The goal is the strain along a shortest lattice vector under uniaxial stress that brings the band gap of ZrS2 (single layer) to 1.435 eV, within 0.008 eV. We calculate with r2SCAN in VASP 6.6.1. The data set contains runs at -1.5, -0.75, 0, +0.75 and +1.5 % only.

The search begins at 0 %, which gives 1.575 eV. That is too high, and one run does not show which way to go, so a second run follows at +0.75 %. It gives 1.581 eV. The last step goes the wrong way, so the next run moves to the other side, at -0.75 %. It gives 1.505 eV. From a linear estimate through the last two points, the target lies near -2.13 %. We take -1.5 %, the nearest setting, and get 1.431 eV. The target, 1.435 eV, is reached within the tolerance, and the search stops.